# On the biaxial strain in the (001) plane required for a prescribed volume per atom of ScZr3Si4 (Imm2)

For ScZr3Si4 (Imm2), the biaxial strain in the (001) plane is sought that yields a volume per atom of 17.88 Å³, with a tolerance of 0.04 Å³. Answers are obtained from MACE-MPA-0 calculations carried out with MACE. The set of settings at which runs were possible comprises 0, +1, +2 and +3 % and no others.

The first run, at 0 %, gives 17.60 Å³. The value obtained so far is too low. Since stretching a crystal usually gives it more volume, the next run used +1 %, which gave 17.89 Å³. The result agrees with the target of 17.88 Å³ within the tolerance, which concludes the search.